CdCN2 (R-3m): band gap as controlled by share of Cd replaced by Zn

Target: a band gap of 2.10 eV ± 0.01 eV for CdCN2 (R-3m). The setting varied is share of Cd replaced by Zn, and each run is a PBEsol calculation in GPAW. All structures were relaxed with r2SCAN in an earlier step, and were not relaxed again for these calculations. The available settings are limited to 0, 33.3, 66.7 and 100 %.

At 0 %, the starting point, the result is 2.27 eV.

The first run used a setting at one end of the available range, and its value was too high. Only settings on one side therefore remain, and the next is 66.7 %, which gives 2.10 eV. As this is close enough to the target of 2.10 eV, no further runs were needed.